For TaCo2Rh (P4/mmm), the density is to be brought to 12.93 g/cm³, within 0.01 g/cm³, by varying the biaxial strain in the (100) plane. Calculations with PET-OMat-S in UPET 0.3.1 supply the values. No setting other than -0.75, 0, +0.75 and +1.5 % is available for a run.

Starting at 0 %, the calculation returns 12.84 g/cm³.

The current result is too low, and stretching a crystal usually lowers its density. This points to -0.75 % as the next setting. The run there gives 12.93 g/cm³. With the target at 12.93 g/cm³, the result falls within the tolerance. The search therefore stops.